Which of 9 crystals that contain lutetium reaches a band gap of 10.491 eV, within 0.200 eV? We answer this with PBE0@PBE in GPAW 26.7.0, calculating one candidate at a time. We take the crystal structures from relaxations carried out with PBEsol. The mean atomic mass is available in advance for every candidate and appears in the table below.

\begin{tabular}{lrr}
\hline
candidate & structure & mean atomic mass (u) \\
\hline
RbLuAsI & R3m & 115.56 \\
CsLuF4 & R-3m & 63.98 \\
KLuF4 & R-3m & 48.34 \\
LuYO3 & P6\_3/mmc & 62.37 \\
LaLuO3 & Pnma & 72.38 \\
LuAlO3 & I4/mcm & 49.99 \\
LuAl2BiO6 & Fm-3m & 53.39 \\
Na2LuAgI6 & Fm-3m & 109.02 \\
CsLuS2 & R-3m & 93.00 \\
\hline
\end{tabular}

This trend holds for crystals that contain lutetium in earlier results: as the mean atomic mass gets higher, the band gap mostly gets smaller. It guides which candidate comes next.

1. The search begins with Na2LuAgI6, which gives 3.718 eV.
2. That is too low, so the next candidate has a lower mean atomic mass: KLuF4, at 48.34 u. It gives 10.351 eV.

The result falls within the tolerance of the target, so this crystal is the one sought, found after two runs.